Suppose we need Si2GeSnC2 (Cm) with a mean nearest-neighbour distance of 2.023 Å, within 0.001 Å. Which biaxial strain in the (100) plane achieves this? Calculations with PBEsol in VASP 6.6.1 will tell. Calculations are available only at the following settings: -1.5, -0.75, 0, +0.75 and +1.5 %.

We begin at +1.5 % and obtain 2.031 Å. The value so far is too high. Because stretching a crystal usually moves its atoms apart, the next setting should lie on the side this indicates, so we try +0.75 %. It gives 2.025 Å.

That step went the right way but not far enough, so the next run is at 0 %, further on. It gives 2.020 Å. Between the neighbouring settings 0 % and +0.75 % lies the target, 2.023 Å, but neither result is within the tolerance. The search therefore ends without a match. The closest is +0.75 %, giving 2.025 Å. Interpolating in a straight line gives about +0.45 %.